**Finding the strain along [010] under uniaxial stress at which SiO2 (C222_1) reaches a target volume per atom**

The aim of this search is to find the strain along [010] under uniaxial stress at which the volume per atom of SiO2 (C222_1) reaches 15.68 Å³, within 0.02 Å³. Each setting is checked by a calculation with PBEsol in VASP 6.6.1. Runs are possible only at the following settings: 0, +1.5, +3 and +4.5 %.

The first run, at 0 %, gives 15.40 Å³. It is known that stretching a crystal usually gives it more volume. With the value so far too low, the workflow continues on the side this indicates and calculates +3 %, which yields 15.67 Å³. The value is close enough to the target, and the workflow ends the search at this point.